The aim is to find the strain along [11-20] under uniaxial stress at which ZnCd2Cl6 (P-3m1) has a minimum direct gap of 5.669 eV, within 0.004 eV. Each run is a PBE0@PBE calculation in GPAW 26.7.0. The structures used here come from an earlier relaxation with r2SCAN+D3(BJ). Runs are possible at 0, +1.5, +3 and +4.5 % only.

A first calculation at 0 % yields 5.760 eV.
Too high at the extreme setting, so the next run moves inward. At +1.5 % the result is 5.726 eV.
The last two results, joined by a straight line, reach the target at about +4.0 %. At +4.5 %, the nearest available setting, the result is 5.671 eV.
That meets the target of 5.669 eV. Search complete.

All runs described above are listed below in the order in which they were made.

| strain (%) | minimum direct gap (eV) |
|---|---|
| 0 | 5.760 |
| 1.5 | 5.726 |
| 4.5 | 5.671 |